The question here concerns Pd2GeSn (Pmn2_1): for what share of Sn replaced by Pb is its volume per atom equal to 17.794 Å³, within 0.040 Å³? I address it with LDA, as implemented in VASP 6.6.1. Calculations are available only at the following settings: 0, 25, 50, 75 and 100 %.

A first calculation at 25 % yields 17.198 Å³. That is too low, but from one point alone I cannot tell which direction raises it. I therefore tried 50 % and obtained 17.404 Å³. From the last two runs, a linear estimate puts the target at roughly 97 %. At 100 %, the nearest available setting, the result is 17.805 Å³. That is close enough to 17.794 Å³, and the search is complete.